Runs with HSE06@PBE in GPAW determine at which pressure the minimum direct gap of AlB3N4 (Imm2) comes to 4.01 eV, within 0.03 eV. Before the calculations, each structure was relaxed with PBE+D3(BJ). Runs can be made at 0, 2, 4 and 6 GPa and at no other settings.

We start at 0 GPa and obtain 4.25 eV. With the value of the first run too high at the extreme setting, the search can proceed in one direction only. It continues with 4 GPa, giving 3.83 eV. A linear estimate from the last two runs gives about 2.3 GPa. The closest setting available is 2 GPa, which yields 4.00 eV. The result is within tolerance, which ends the search after three runs.